The aim was to find the biaxial strain in the (0001) plane at which the minimum direct gap of AlInS3 (R3c) reached 1.633 eV, within 0.010 eV. This was determined by calculations with PBEsol in Quantum ESPRESSO. Only the settings -1, 0, +1 and +2 % were open to calculation.

The search began at 0 %, where the calculation gave 1.713 eV. The result was too high, and by itself it could not show the direction to take. A run at +2 % followed and gave 1.538 eV. A linear estimate from the last two runs gave about +0.9 %, and the calculation was therefore made at +1 %, the nearest setting, yielding 1.633 eV. The result lay within the tolerance around the target of 1.633 eV, so no further run was made.

The runs described above are listed below in the order in which they were made.

```
strain (%)  minimum direct gap (eV)
0                             1.713
2                             1.538
1                             1.633
```